Among 9 crystals that contain calcium, we look for one with a shear modulus of 35.9 GPa, within 1.0 GPa, calculating the shear modulus with PW91 in SIESTA for one candidate at a time. We start from the volume per atom values of the candidates, which earlier calculations have already provided.

| candidate | structure | volume per atom (Å³) |
|---|---|---|
| Cs2CaHgF6 | Fm-3m | 19.46 |
| BaCaTi2O6 | P4mm | 12.62 |
| Ca3GeN | Pm-3m | 22.36 |
| Ca3GeAs | Pm-3m | 33.02 |
| CaGa2Se4 | I-4 | 27.22 |
| CaTiO3 | cubic perovskite | 11.68 |
| CsCaF3 | cubic perovskite | 19.03 |
| KCaI3 | P4/mbm | 44.71 |
| Ca3GeP | Pm-3m | 31.11 |

Earlier work on crystals that contain calcium shows that their volume per atom and shear modulus mostly move in opposite directions: a larger volume per atom tends to mean a lower shear modulus. This informs our choice. Calculating Ca3GeP first, we find a shear modulus of 22.1 GPa. Being below the target, this calls for a candidate with a smaller volume per atom. CaGa2Se4, at 27.22 Å³, gives 13.1 GPa. The rule of thumb fails for CaGa2Se4, whose result moved away from the target. The volume per atom is clearly not all that counts, but we keep going. Being below the target, this calls for a candidate with a smaller volume per atom. Cs2CaHgF6, at 19.46 Å³, gives 22.1 GPa. The result falls short of the target, which points to a smaller volume per atom. We therefore take BaCaTi2O6 (12.62 Å³) and obtain 36.3 GPa. This meets the target of 35.9 GPa within the tolerance, so the search ends with this crystal.